# Strain along [0001] under uniaxial stress as a handle on the band gap of Zn2SeS (P3m1)

Using TASK in GPAW 26.7.0, we vary the strain along [0001] under uniaxial stress for Zn2SeS (P3m1) until its band gap comes to 3.232 eV, within 0.004 eV. The structures used here come from an earlier relaxation with PBEsol. We can run the calculations at -2.25, -1.5, -0.75 and 0 %, and at no other settings.

Our first run is at 0 %. It yields 3.196 eV. Starting from an extreme setting gave a value that is too low. That leaves settings on one side only, and the next run, with -1.5 %, gives 3.261 eV. From the last two runs, a linear estimate places the target at about -0.83 %. At -0.75 %, the nearest available setting, we obtain 3.233 eV. That is within the tolerance, which ends the search after three runs.